For Mg2CdHgTe4 (Cm), I'm looking for the biaxial strain in the (010) plane that gives a volume per atom of 35.16 Å³ ± 0.06 Å³, using PBE in Quantum ESPRESSO. The settings we could run are -1, 0, +1 and +2 %. Nothing in between was computed.

Run 1 at 0 % comes out at 35.55 Å³. The value so far is too high. Since stretching a crystal usually gives it more volume, the next run goes to -1 %, which gives 35.15 Å³. Good enough. The search ends here, after two runs in total.